The goal is a band gap of 0.63 eV, within 0.09 eV. There are 12 crystals that contain nitrogen to choose from, and each is calculated with PW91 in GPAW 26.7.0 only when needed. Before these calculations, the structures had been relaxed with another method, PBE.

Below, the known mean atomic mass of each candidate is listed:

```
candidate  structure  mean atomic mass (u)
NbMoN2          R-3m                  54.2
Zn2GeSnN4         Pc                  47.3
Y2ScAlN4        P2/m                  38.2
In2AsN           R3m                  79.6
AlInB2N4        P3m1                  27.4
YAl2InN4        Pmm2                  39.2
NbN          WC type                  53.5
Li6Br3N         I4/m                  29.5
YScAlInN4       P2/m                  41.5
MgSiN2         I-42d                  20.1
TiNbN2          P3m1                  42.2
Ta2Nb2CN3      P-6m2                  75.2
```

Among crystals that contain nitrogen, earlier results show that a higher mean atomic mass mostly goes with a smaller band gap. We use this to choose the next candidate.

Starting with Li6Br3N, the result is 2.21 eV. With the value above the target, NbMoN2 is chosen for its higher mean atomic mass of 54.2 u. It yields 0.00 eV. Next, a linear estimate from the last two results gives a mean atomic mass of about 47.2 u, so Zn2GeSnN4 (47.3 u) is calculated. It gives 0.69 eV. The search among the candidates therefore ends with this crystal, whose result lies within the tolerance.